Which of 11 crystals that contain aluminium has a minimum direct gap of 6.4 eV, within 0.2 eV? We calculate the minimum direct gap candidate by candidate with r2SCAN+D3(BJ) in VASP 6.6.1.

The table below lists the formation energy of each candidate from earlier calculations.

| candidate | formation energy (eV/atom) |
|---|---|
| AlB7N8 (Cm) | -1.26 |
| MgAl2H8 (P-3m1) | -0.08 |
| AlTe (R-3m) | -0.43 |
| MgAl2O4 (spinel) | -3.36 |
| AlGa2BAs4 (Pmm2) | 0.25 |
| ZnAl2O4 (spinel) | -2.98 |
| Al2O3 (R3m) | -3.30 |
| Al3B5N8 (Amm2) | -1.05 |
| AlSb (zinc blende) | -0.22 |
| AlB7N8 (P-6m2) | -1.01 |
| AlIn7Se8 (Cm) | -0.68 |

Among crystals that contain aluminium, a higher formation energy has mostly gone together with a smaller minimum direct gap in earlier results, and the search makes use of this. We start with AlB7N8 (Cm). The calculation gives 2.7 eV. Since the result is too low, we go to a lower formation energy: MgAl2O4, at -3.36 eV/atom, gives 6.3 eV. With its value inside the tolerance around the target of 6.4 eV, this crystal completes the search after two runs.